**Search over share of Pd replaced by Pt for a set band gap of PdSeS (P2_1/c)**

The question is which share of Pd replaced by Pt brings the band gap of PdSeS (P2_1/c) to 0.21 eV, within 0.08 eV. Calculations with PBEsol in GPAW answer it. The set of possible settings is limited to 0, 50, 75 and 100 %.

At 75 %, the first result is 0.58 eV.

Too high. A probe at 0 % is needed to find the direction. It yields 0.00 eV.

A straight line through the last two results points to roughly 27 %. The next run uses 50 %, the nearest setting. It yields 0.38 eV.

No setting meets the target. The neighbouring settings 0 % and 50 % bracket 0.21 eV. Neither result is within the tolerance. The closer one is 50 %, at 0.38 eV. A straight line between the two reaches 0.21 eV at about 28 %.